Goal: a transverse strain of 0.71 % for Pt6Si2Ge (P-6), within 0.07 %, by adjusting the strain along [0001] under uniaxial stress. All runs use r2SCAN in VASP. Runs are possible at -2, -1, +1 and +2 %, and at no settings outside this list.

Starting at −1 %, I get 0.37 %.

The value so far is too low. Since a crystal that is stretched in one direction usually shrinks across it, I moved to −2 %, which gave 0.76 %.

This result is close enough to the target of 0.71 %, and I end the search after two runs.